### Tuning the minimum direct gap of TiCoAs (half-Heusler) by pressure

At which pressure does the minimum direct gap of TiCoAs (half-Heusler) come to 2.32 eV, within 0.01 eV? I used r2SCAN+rVV10 calculations in VASP to find out. I can only run the calculation at the following settings: 0, 2.5, 5 and 10 GPa.

My first run was at 0 GPa, and the result is 2.22 eV. My first run used a setting at one end of the range, and its value came out too low. That leaves only the settings on one side, so I ran 5 GPa next. It gives 2.32 eV. With this result the search is finished, after two runs in total.